ZnO (wurtzite): choosing the biaxial strain in the (10-10) plane to reach a target density

This section describes a search: at which biaxial strain in the (10-10) plane does the density of ZnO (wurtzite) come to 5.76 g/cm³, within 0.01 g/cm³? The calculations were done with PET-MAD-S 1.6, using UPET. Only the settings -0.8, 0, +0.8 and +1.6 % can be computed, and the search is restricted to these values.

We start at 0 % and obtain 5.72 g/cm³. The result so far is too low, and stretching a crystal usually lowers its density. On that basis the search continues with -0.8 %, which returns 5.76 g/cm³. That is close enough to the target of 5.76 g/cm³, and the search stops after two runs.